For AlInAs2 (P-4m2), the biaxial strain in the (001) plane is adjusted until the calculated mean nearest-neighbour distance lies within 0.001 Å of 2.521 Å. All runs use PBEsol in GPAW. The set of permitted settings is restricted to -1.2, 0, +1.2 and +2.4 %.

At 0 % the calculation yields 2.511 Å. It is known that stretching a crystal usually moves its atoms apart. With the present value too low, the next run uses +2.4 % and gives 2.531 Å.

Assuming a straight line through the last two results, the target lies near +1.2 %. The run is made at the closest available setting, +1.2 %, and gives 2.521 Å. With this result the target of 2.521 Å is reached within the tolerance, and the search stops.